# Finding the pressure that gives Zr4As4C (I4/mmm) a chosen mean nearest-neighbour distance

At what pressure does the mean nearest-neighbour distance of Zr4As4C (I4/mmm) reach 2.499 Å, within 0.001 Å? We answer this with calculations using PBEsol in Quantum ESPRESSO 7.5. Only the following settings are available for runs: 0, 0.5, 1 and 2 GPa.

A first calculation at 0 GPa yields 2.505 Å. The value so far is too high. Since pressure usually brings the atoms closer together, the next setting should be 0.5 GPa. The run at 0.5 GPa gives 2.499 Å. Since this is within the tolerance, the search is finished after two runs.